The biaxial strain in its plane is sought at which GeSe (single layer) has a band gap of 1.52 eV, with a tolerance of 0.03 eV. Calculations with HSE06@PBE in GPAW 26.7.0 decide the question. Structures: relaxed with PBEsol prior to these calculations. Only the settings -1.5, 0, +1.5 and +3 % can be computed.

Run 1: at 0 %, result 1.22 eV. Result below target, direction unknown. Second run at +1.5 %: 1.38 eV. A straight line through the last two runs reaches the target at about +2.8 %. The nearest available setting is +3 %, which gives 1.52 eV. The tolerance is met, and no further runs are needed. The search took three runs.